This search determines the biaxial strain in the (001) plane that gives HfO2 (rutile) a strain normal to the plane of −1.08 % within 0.10 %. Each run is a PBE calculation in CP2K. The available settings are limited to -2, -1, +1 and +2 %.

The initial run is at −1 %. It gives 0.63 %.

The last result is too high. Given that a crystal that is stretched in a plane usually gets thinner across it, the search moves to +1 %. This setting yields −0.58 %.

A linear estimate based on the last two runs gives roughly +1.8 %. The next run uses +2 %, nearest to that, and yields −1.12 %.

This meets the target within the tolerance. The search ends after three runs.